## Determination of the strain along [0001] under uniaxial stress that yields a target uniaxial stress in Al3Sb2As (P3m1)

Calculations with PBEsol in VASP 6.6.1 are used to find the strain along [0001] under uniaxial stress at which the uniaxial stress of Al3Sb2As (P3m1) is 2.8 GPa, within 0.3 GPa. The set of settings at which runs are possible is limited to -3, -1.5, +1.5 and +3 %.

The first run, at +1.5 %, gives 1.5 GPa. The current value is too low. It is known that more stretching needs more tensile stress. The search therefore moves to +3 %, which yields 2.9 GPa. The result is within the tolerance, so the search is complete after two runs.